## Searching crystals that contain scandium for a target maximum zone-centre phonon frequency without LO shift

Using PBEsol in VASP, we calculate the maximum zone-centre phonon frequency without LO shift of candidates from a set of 10 crystals that contain scandium, one at a time, until one lies within 20 cm⁻¹ of 716 cm⁻¹. The table below lists the bulk modulus of each candidate, taken from earlier calculations.

\begin{tabular}{lrr}
\hline
candidate & structure & bulk modulus (GPa) \\
\hline
Sc4InN5 & C2/m & 205 \\
ScAlN2 & C2/m & 184 \\
ScGaAsP & R3m & 66 \\
ScIn2Cu3O6 & C2/m & 137 \\
Sc2AlGaN4 & R3m & 225 \\
LiScTe4 & P2\_1/c & 35 \\
LiScTeS & Pmm2 & 55 \\
ScAgO2 & P6\_3/mmc & 137 \\
ScCdPS & R3m & 63 \\
LiScO2 & R-3m & 115 \\
\hline
\end{tabular}

We can use a trend from earlier results here. For crystals that contain scandium, those with a higher bulk modulus mostly also have a higher maximum zone-centre phonon frequency without LO shift.

We start with LiScTe4, which gives 289 cm⁻¹. To bring the result up, we choose Sc4InN5, whose bulk modulus of 205 GPa is higher. Its result is 594 cm⁻¹. The value is below the target, so we go to a higher bulk modulus. Sc2AlGaN4, with 225 GPa, gives 704 cm⁻¹. With this result, the crystal we were after has been found.